## Selection of a crystal with a target electron affinity from films that contain silicon

Calculations with LDA in CP2K are used to identify which of 11 films that contain silicon has an electron affinity of 3.1 eV, within 0.1 eV. The candidates are treated one at a time.

The following table lists the band gap of the candidates, taken from earlier calculations.

| candidate | crystal structure | film | band gap (eV) |
|---|---|---|---|
| SiGeO4(001) | P2_1/c | 9.3 Å | 2.56 |
| Zr3Si3S4O8(001) | – | 8 Å, S at the surface | 1.25 |
| Si3Se2O4(100) | – | 8 Å, Se at the surface | 3.81 |
| SiO2(100) | rutile | 10.6 Å | 4.88 |
| ZrSiO4(001) | – | 8 Å, O at the surface | 4.01 |
| Si15As2N18(0001) | – | 7 Å, As at the surface | 1.13 |
| Si3Ge2C(11-20) | P3m1 | 3.6 Å | 0.60 |
| SiGe2Pb(11-20) | P3m1 | 4.2 Å | 0.39 |
| Si3S2O4(100) | – | 8 Å, S at the surface | 4.73 |
| Zr3Si3Se4O8(001) | – | 8 Å, Se at the surface | 0.33 |
| Si2Ge2SnC(100) | Imm2 | 3.6 Å | 0.93 |

Among films that contain silicon, a larger band gap has mostly gone with a smaller electron affinity in earlier results, and the search makes use of this.

The search begins with Si3S2O4(100), which gives 2.0 eV. As the value falls short of the target, the next candidate is chosen with a smaller band gap. This is SiGeO4(001) (2.56 eV), which yields 4.9 eV. A straight line through the last two results puts the target at a band gap of about 3.91 eV. ZrSiO4(001) comes nearest among those left, at 4.01 eV. It gives 3.7 eV. The search ends here without a match. Taken together with the guiding rule, the results so far place the band gap of the wanted crystal between 4.01 eV and 4.73 eV, yet none of the untried candidates falls in this interval. The closest result, obtained after three runs, was that of ZrSiO4(001), at 3.7 eV.